Calculations with VASP, using PBEsol, are employed to determine the share of Zr replaced by Ta at which the volume per atom of ZrC (rock salt) equals 11.716 Å³ to within 0.090 Å³. Calculations are, however, available only at 0, 25, 50, 75 and 100 %, so the answer must be drawn from these settings alone.

The first run, at 75 %, gives 11.335 Å³. This is too low, and a single run does not show in which direction to proceed, so a second run is made at 50 %. It gives 11.748 Å³. As this is within the tolerance of the target, the search is complete, having required two runs in all.